A target Debye temperature among crystals of four elements

We search 10 crystals of four elements for a Debye temperature of 396.19 K, within 10.00 K. Candidates are calculated one by one with SevenNet-l3i5 in SevenNet 0.13.0. Each candidate's volume per atom, taken from earlier calculations:

\begin{tabular}{lr}
\hline
candidate & volume per atom (Å³) \\
\hline
MnFeCo2P2 (Pmn2\_1) & 11.04 \\
Li2NbBiO6 (R-3) & 11.73 \\
CdSiSbAs (I2\_12\_12\_1) & 27.97 \\
Hf4CrCN4 (R3m) & 11.36 \\
Ti2SiGeO8 (Immm) & 9.78 \\
Mg2Al3GaO8 (R-3m) & 10.00 \\
Y2ScAlO6 (R3) & 12.44 \\
HfVCN (P4/mmm) & 10.85 \\
TaNb2CN2 (Cm) & 11.24 \\
La3TiAl2O9 (P4/mmm) & 11.56 \\
\hline
\end{tabular}

For crystals of four elements, earlier results show that a larger volume per atom mostly goes with a lower Debye temperature. This guides the choice. The first calculation, for TaNb2CN2, gives a Debye temperature of 586.90 K. That is too high. So we take a crystal with a larger volume per atom: Y2ScAlO6, at 12.44 Å³. It gives 544.32 K. We need to come down, so we choose CdSiSbAs, whose volume per atom is larger, at 27.97 Å³. This gives 191.75 K. The search ends without a match. By the results so far and the search rule, the wanted crystal should have a volume per atom between 12.44 Å³ and 27.97 Å³. No untried candidate lies in that range. The closest result was Y2ScAlO6's, at 544.32 K.